**Finding a crystal with a target effective hole mass among crystals that contain scandium**

We want to find which of 12 crystals that contain scandium has an effective hole mass of 1.08 mₑ, within 0.01 mₑ. We calculate the effective hole mass for one candidate at a time with WC in FLEUR MaX-R8.1. For the geometry, we rely on a prior relaxation with PBE. Each candidate's band gap is known from earlier calculations. The values are as follows.

```
candidate,structure,band gap (eV)
Sc2InBN4,P3m1,1.038
Y2ScGaN4,R-3m,0.564
YScAlN3,P3m1,0.314
Y2ScAlN4,I4/mmm,0.398
Y6ScInN8,P2/m,0.459
Y2ScInN4,R-3m,0.803
Sc2AlInN4,P3m1,1.591
Sc4GaN5,C2/m,0.401
ScAl2GaN4,P4mm,0.729
ScAlO3,R3c,4.646
YSc2InN4,I-4m2,0.734
ScBiSb2Te4Se2,Pm,0.724
```

Earlier results for crystals that contain scandium show that those with a larger band gap mostly have a larger effective hole mass. I use this to guide the choice.

Our first calculation treats Y2ScAlN4 and gives an effective hole mass of 0.35 mₑ. This is below the target, so we pick a crystal with a larger band gap next: ScAlO3, with a band gap of 4.646 eV. It gives 1.08 mₑ. That is close enough to 1.08 mₑ, and the search ends with this crystal.